For CaSi (Cmcm), the pressure is sought that brings the change in volume per atom to −7.55 %, within 0.50 %, using PBEsol calculations in VASP. No setting other than 2, 4, 6 and 8 GPa can be run.

At 2 GPa, the first run yields −3.25 %. Starting from an end of the range gave a value that was too high. All remaining settings lie on one side, and 4 GPa is next. The result is −6.03 %. A straight line through the two latest results meets the target near 5.1 GPa, so the next run uses 6 GPa and gives −8.46 %. The search ends without a match. The neighbouring settings 4 GPa and 6 GPa give results on either side of −7.55 %, both outside the tolerance. 6 GPa comes closest, with −8.46 %. Linear interpolation puts the target at about 5.3 GPa.